This search runs through 8 single layers, one rSCAN calculation in VASP at a time, until an ionisation energy of 8.12 eV, within 0.10 eV, turns up. The atomic positions and cell shapes are relaxed beforehand with r2SCAN.

From earlier calculations, the band gap of each candidate is known. The values are as follows.

| candidate | band gap (eV) |
|---|---|
| ZnPbCl6 | 2.112 |
| ZnSiCl6 | 4.376 |
| BiTeCl | 2.134 |
| SbBrO | 2.019 |
| Bi2Sb4Te9 | 0.905 |
| GaIn5Te6 | 1.697 |
| Zn3SiPb2Cl18 | 1.836 |
| ZrSn2S6 | 1.323 |

Earlier results for single layers show that those with a larger band gap mostly have a higher ionisation energy as well. This trend guides the choice of candidates.

For ZnPbCl6, the first candidate, the calculation returns 8.41 eV. That is too high, so we pick a crystal with a smaller band gap: Zn3SiPb2Cl18, with 1.836 eV. It gives 8.13 eV. That matches the target of 8.12 eV, and the search ends after two runs.